The aim is to find the pressure at which Ti2TaPdSi4 (Pmmm) has a mean nearest-neighbour distance of 2.5227 Å, within 0.0030 Å. The mean nearest-neighbour distance is calculated with PET-OMAD-S in UPET 0.3.1. Calculations are available only at 0, 5, 10 and 20 GPa.

We start at 0 GPa, which gives 2.5380 Å. Given that pressure usually brings the atoms closer together and that the present value is too high, the next run uses 5 GPa. Its result is 2.5223 Å. The result lies within the tolerance, so the search stops here.